For Li2CuCl3 (P-3m1), the pressure is varied until the volume per atom lies within 0.10 Å³ of 14.11 Å³. The volume per atom at each setting is calculated with PBEsol in GPAW 26.7.0. Runs are available only at 0, 3, 6 and 9 GPa.

The first run, at 0 GPa, gives 16.23 Å³.

The current value is too high, and pressure lowers the volume per atom. This points to 6 GPa as the next setting. It gives 14.62 Å³.

A straight line through the last two runs reaches the target at about 7.9 GPa. The nearest available setting, 9 GPa, gives 14.06 Å³.

The search is complete after three runs, since this value is within the tolerance.

The table below lists all runs described above in the order in which they were made.

```
pressure (GPa)  volume per atom (Å³)
0                              16.23
6                              14.62
9                              14.06
```